Selecting crystals of space group Pm that contain germanium by lattice parameter b

The task is to identify which of 11 crystals of space group Pm that contain germanium has a lattice parameter b within 0.030 Å of 3.437 Å, calculating the lattice parameter b with PBE in the unnamed plane-wave code for one candidate at a time.

Known values of mean atomic mass for all candidates:

| candidate | mean atomic mass (u) |
|---|---|
| NiPtSiGe | 88.62 |
| Zr3HfSi3Ge | 76.13 |
| Co2Ni2SiGe | 55.99 |
| Co2Pd2SiGe | 71.90 |
| Si2GeN4 | 26.40 |
| HfGe5N8 | 46.69 |
| Ge5SnN8 | 42.42 |
| Co2Ni2SiGe3 | 60.15 |
| Co2Pt2SiGe | 101.46 |
| Ni3PtSi3Ge | 66.01 |
| Ge3SnTe2S2 | 81.99 |

Earlier results for crystals of space group Pm that contain germanium show that those with a higher mean atomic mass mostly have a larger lattice parameter b. This guides the choice of candidates.

The first candidate is Co2Pt2SiGe, with a lattice parameter b of 3.831 Å. The result exceeds the target. Moving to a lower mean atomic mass, we take Zr3HfSi3Ge (76.13 u), which gives 3.827 Å. That is too high, so a crystal with a lower mean atomic mass comes next: HfGe5N8, with a mean atomic mass of 46.69 u. It gives 3.168 Å. Joining the last two results by a straight line gives a mean atomic mass of roughly 58.71 u. Among those left, Co2Ni2SiGe3 is nearest at 60.15 u. It yields 3.363 Å. A straight line through the last two results puts the target at a mean atomic mass of about 65.26 u. Of the remaining crystals, Ni3PtSi3Ge comes nearest (66.01 u) and gives 3.452 Å. With this result the crystal in question is found, after five runs.